Setting the biaxial strain in the (110) plane to obtain a target Fermi velocity for CoN (zinc blende)

Using GPAW and r2SCAN, we look for the biaxial strain in the (110) plane at which the calculated Fermi velocity of CoN (zinc blende) equals 4.966 ×10⁵ m/s, allowing a deviation of 0.003 ×10⁵ m/s. Only -2, -1, 0, +1 and +2 % are available as settings for the runs, and any answer must be chosen from among them.

At 0 %, where we start, the calculation gives 4.950 ×10⁵ m/s. The value lies below the target. Since one run does not show the direction, we try +1 % next, which gives 4.905 ×10⁵ m/s. Because the result moved away from the target, we switch to the opposite side and run at -1 %, which gives 4.960 ×10⁵ m/s. The last step went in the right direction but not far enough, so we go on to -2 %, which gives 4.967 ×10⁵ m/s. That is close enough to the target of 4.966 ×10⁵ m/s, and the search stops after four runs.

The runs discussed so far are summarised below, in the sequence in which they were performed.

| strain (%) | mean Fermi velocity (×10⁵ m/s) |
|---|---|
| 0 | 4.950 |
| 1 | 4.905 |
| -1 | 4.960 |
| -2 | 4.967 |